# Searching crystals that contain vanadium for a given transverse speed of sound

We look among 13 crystals that contain vanadium for one whose transverse speed of sound is 3.6 km/s, to within 0.1 km/s. Each candidate is calculated separately with PBE in VASP 6.6.1.

From earlier calculations, the volume per atom of each candidate is already known:

| candidate | volume per atom (Å³) |
|---|---|
| LuYV2O8 (I-4) | 11.77 |
| V3S2 (R32) | 14.37 |
| VRuSi (half-Heusler) | 15.56 |
| VH2 (fluorite) | 6.22 |
| VN (WC type) | 8.62 |
| TiVC2 (P4/mmm) | 9.55 |
| VNiSi (half-Heusler) | 13.72 |
| VSi2 (P6_222) | 12.77 |
| VC (rock salt) | 8.98 |
| V6NiCu (Pm-3) | 12.90 |
| VZn3 (Cu3Au type) | 14.03 |
| ZrVC2 (P4/mmm) | 11.14 |
| HfVN2 (P4/mmm) | 10.54 |

In earlier results for crystals that contain vanadium, volume per atom and transverse speed of sound mostly move in opposite directions: a larger volume per atom, a lower transverse speed of sound. That tells us where to look.

Starting with VN, we get a transverse speed of sound of 6.4 km/s. The result is above the target, so we move to a larger volume per atom. VNiSi has 13.72 Å³ and gives 3.6 km/s. That matches the target of 3.6 km/s, so this crystal is the one, found after two runs.